We are looking for a crystal among 14 films with (100) faces whose ionisation energy is 5.914 eV to within 0.100 eV. The ionisation energy is calculated for one candidate after another, using PBEsol in SIESTA. The structures themselves come from an earlier relaxation with r2SCAN, not from the method used for the properties. We begin with what earlier calculations tell us: the band gap of every candidate, shown in the table below.

```
candidate,crystal structure,film,band gap (eV)
BaZrS3(100),Pnma,14.2 Å,1.1
SiC(100),Pmma,9.0 Å,0.2
CuSbS2(100),Pnma,15.0 Å,0.2
Cd5TeSe2S2(100),I-4m2,6.5 Å,1.4
Cu2GeSe3(100),Imm2,4.0 Å,0.8
Ca3H2I4(100),I4/mmm,4.5 Å,2.5
Si2Ge3Sn(100),Pmn2_1,"4.0 Å, H-capped",2.1
CdBiS2Br(100),C2/m,19.9 Å,0.8
Li2GePbS4(100),I-42m,9.7 Å,1.9
LaBC(100),I4mm,8.0 Å,0.6
NbCrO4(100),I-4m2,3.9 Å,0.7
Pb2SeS(100),P4/nmm,4.3 Å,1.6
HfNbNO3(100),P2_1,14.9 Å,2.5
ZrSiGe2O8(100),Cmmm,9.3 Å,1.0
```

Our choice was guided by earlier results for films with (100) faces, which show that those with a larger band gap mostly also have a higher ionisation energy. The calculation for Si2Ge3Sn(100), the first candidate, gives 4.902 eV. The result is below the target. Following the rule of thumb, we turn to a larger band gap and try Ca3H2I4(100) (2.5 eV), which gives 5.982 eV. That matches the target of 5.914 eV, and so this crystal is the one sought. The search took two runs in total.